I was looking for one among 14 crystals that contain magnesium with an effective electron mass of 0.134 mₑ, to within 0.030 mₑ. Each candidate was calculated in turn in the unnamed plane-wave code using r2SCAN.

For each candidate, the minimum direct gap from earlier calculations is shown in the table.

| candidate | minimum direct gap (eV) |
|---|---|
| MgCu2SiSe2S2 (Fmm2) | 1.67 |
| MgZn2HgTe4 (P-4m2) | 1.21 |
| Ca2MgSe3 (Cc) | 3.55 |
| Mg3Zn2O5 (I4/mmm) | 3.95 |
| MgTi2GeO6 (R3) | 2.23 |
| Mg3Al2SnO8 (Cm) | 3.71 |
| Mg2ZnCdO4 (P3m1) | 1.47 |
| MgZrN2 (P3m1) | 3.40 |
| MgZn4S5 (Imm2) | 2.90 |
| MgBe3O4 (I-42m) | 6.70 |
| MgCdHgSe3 (P3m1) | 0.66 |
| Mg4Zn3O7 (C2/m) | 3.68 |
| MgCd2Se3 (Cmc2_1) | 1.75 |
| MgZnCd2O4 (P3m1) | 0.59 |

Earlier results for crystals that contain magnesium showed that those with a larger minimum direct gap mostly had a larger effective electron mass, so I used that to guide the choice.

1. I started with Mg4Zn3O7, which gave 0.310 mₑ.
2. That was too high, so I took a crystal with a smaller minimum direct gap next: MgZrN2, with a minimum direct gap of 3.40 eV. It gave 0.844 mₑ.
3. The step to MgZrN2 led away from the target, against expectation, so the minimum direct gap did not tell the whole story. The search continued. Since the value was too high, I went for Mg2ZnCdO4, with a smaller minimum direct gap of 1.47 eV. It came out at 0.288 mₑ.
4. From a linear estimate based on the last two results, the target corresponded to a minimum direct gap of roughly 0.94 eV. The closest remaining candidate was MgZn2HgTe4, at 1.21 eV, which gave 0.106 mₑ.

That was within the tolerance of the target, so this crystal was the one I was looking for.